Using r2SCAN in VASP, we searched for the pressure at which the density of Ga4C (P-43m) came to 6.07 g/cm³, within 0.03 g/cm³. Runs were possible only at the settings 0, 2, 4, 6 and 8 GPa, so the calculations were limited to these values.

At 6 GPa, the first calculation gave 6.53 g/cm³. At this point the value was too high. From physics, pressure raises the density. Following this, 4 GPa was run next and gave 6.40 g/cm³.

A linear estimate based on the last two runs gave about -1.1 GPa. The run at the nearest available setting, 0 GPa, gave 6.09 g/cm³. This result was close enough to the target of 6.07 g/cm³, and the search was stopped after three runs.